Finding the biaxial strain in the (001) plane that gives Fe7NiPt8 (Cmmm) the wanted density

Using LAMMPS with EAM, I searched for the biaxial strain in the (001) plane at which the density of Fe7NiPt8 (Cmmm) comes to 16.585 g/cm³, within 0.020 g/cm³. The settings we could run are -3, -2, -1 and 0 %. Nothing in between was computed.

Starting at 0 % gives 16.286 g/cm³. Stretching a crystal usually lowers its density. Given that the value is too low, -2 % is the sensible next setting, and it gives 16.582 g/cm³. Close enough to the target of 16.585 g/cm³. Done after two runs.